### Control of band gap in Mg2SiGeO6 (R3) by biaxial strain in the (0001) plane

The task is to find the biaxial strain in the (0001) plane at which Mg2SiGeO6 (R3) has a band gap of 5.48 eV, to within 0.02 eV. Calculations with r2SCAN, run in VASP, are used for this. All calculations used structures previously relaxed with PBEsol. The admissible settings are -0.5, 0, +0.5 and +1 %, and no values between them are computed.

The search starts at 0 %. The result there is 5.39 eV.

The target is higher than this. A second run, at +0.5 %, is needed to see in which direction to proceed, and it gives 5.27 eV.

A straight line through the last two points puts the target near -0.38 %. We run at -0.5 %, the nearest available setting, and obtain 5.49 eV.

The target is reached within the tolerance after three runs, and the search ends here.

The following table gives the runs in the sequence in which they were carried out.

| strain (%) | band gap (eV) |
|---|---|
| 0 | 5.39 |
| 0.5 | 5.27 |
| -0.5 | 5.49 |